The goal is a density of states near the Fermi level of 0.419 states/eV per atom, within 0.030 states/eV per atom, among 11 crystals that contain titanium. Each candidate is calculated in turn, using rVV10 in VASP 6.6.1. Structural relaxation was done separately, with r2SCAN. The table below lists the mean atomic mass of each candidate, which is already known.

```
candidate   structure  mean atomic mass (u)
HfTi3Si4         Pmmm                    54
TiIr2Mo5        P-4m2                   114
TiMo3            R-3m                    84
Hf3TiN4          Imm2                    80
Ti2NbN3        I4/mmm                    38
Zr2Ti3N5         C2/m                    40
TiTaCo3Ru3      P-4m2                    89
TiSi             Cmmm                    38
TiCoN2           P3m1                    34
TiSi2            Cmcm                    35
Ti2Ta3C5         C2/m                    70
```

Guiding the search is a trend seen earlier in crystals that contain titanium, whose members with a higher mean atomic mass mostly show a higher density of states near the Fermi level.

For TiIr2Mo5, the first candidate, the result is 1.034 states/eV per atom. The value lies above the target. Next is HfTi3Si4, whose mean atomic mass of 54 u is lower, and it gives 0.527 states/eV per atom. A linear estimate based on the last two results gives a mean atomic mass of about 41 u. Of the remaining crystals, Zr2Ti3N5 is closest at 40 u, and its result is 0.423 states/eV per atom. That matches the target of 0.419 states/eV per atom, and the search among crystals stops here.